Calculations with PW91 in SIESTA are made, candidate by candidate, to find which of 9 crystals of space group R3m that contain sulfur reaches a band gap of 0.931 eV within 0.070 eV. Listed below is the formation energy of every candidate, as known from earlier calculations.

```
candidate   formation energy (eV/atom)
Mg3Cd2TeS4                      -1.065
CdCu4S5                         -0.271
CdZnS2                          -0.748
MgZn4SeS4                       -0.930
Cd4HgS5                         -0.629
Cd7SeS6                         -0.672
MgZn4S5                         -0.969
Be4CdS5                         -0.943
Zn3Cd2TeS4                      -0.632
```

For crystals of space group R3m that contain sulfur, earlier results indicate that the band gap is mostly smaller where the formation energy is higher. Candidates are chosen accordingly.

For Cd4HgS5, the first candidate, a band gap of 0.656 eV is obtained. As the last value lies below the target, Cd7SeS6, with a lower formation energy of -0.672 eV/atom, follows. It yields 0.750 eV. A lower formation energy is sought because the last value is too low. The candidate MgZn4SeS4 (-0.930 eV/atom) is taken and gives 1.654 eV. The last two results, joined by a straight line, point to a formation energy of about -0.724 eV/atom. The candidate CdZnS2, with -0.748 eV/atom, lies closest and gives 1.373 eV. The search is closed without a match. A formation energy between -0.748 eV/atom and -0.672 eV/atom is called for by the results and the search rule, but none of the untried candidates lies in that interval. The nearest value was found for Cd7SeS6 (0.750 eV).